# Dependence of the mean nearest-neighbour distance of ZrSn3Se4S4 (P3m1) on the biaxial strain in the (0001) plane

I looked for the biaxial strain in the (0001) plane at which the mean nearest-neighbour distance of ZrSn3Se4S4 (P3m1) reaches 2.6408 Å, within 0.0020 Å, by calculating it with PET-MAD-S 1.6+D3(BJ) in UPET 0.3.1. Only -1.2, 0, +1.2 and +2.4 % can be used as settings.

I started at 0 %, which gives 2.6289 Å.

At this point the result was too low. It is known that stretching a crystal usually moves its atoms apart, so the next run used +2.4 % and gave 2.6525 Å.

A straight line through the last two runs reaches the target at about +1.2 %. The nearest available setting is +1.2 %, which gives 2.6405 Å.

The value is within the tolerance, so the search was complete after three runs.

For reference, all of these runs are collected in the following table in the order I made them.

```
strain (%)  mean nearest-neighbour distance (Å)
0                                        2.6289
2.4                                      2.6525
1.2                                      2.6405
```